Using the unnamed code with LDA, runs for Cs2AgBiBr6 (Fm-3m) at different values of uniaxial strain along z are made until the energy above the undeformed crystal comes within 0.2 meV/atom of 2.7 meV/atom. Of all possible settings, only +0.75, +1.5, +2.25 and +3 % can be used in a run.

Starting point +1.5 % yields 1.3 meV/atom.

Current result is too low, and the energy rises as the crystal is deformed further. That points to +2.25 %, which comes out at 2.8 meV/atom.

This meets the tolerance. Search finished.